Calculations with PBEsol in VASP were run to find the share of S replaced by Se that brings the mean nearest-neighbour distance of HfSnS4 (Pc) to 2.67 Å, within 0.01 Å. Only the following settings are available for the runs: 0, 12.5, 50, 75 and 100 %.

The search begins at 75 %, which gives 2.63 Å. Since the value is too low and the direction is not yet known, a second run follows at 12.5 %, giving 2.55 Å. Wrong direction. Going to the other side, to 100 %, gives 2.67 Å. Since the result falls within the tolerance of the target, the search ends.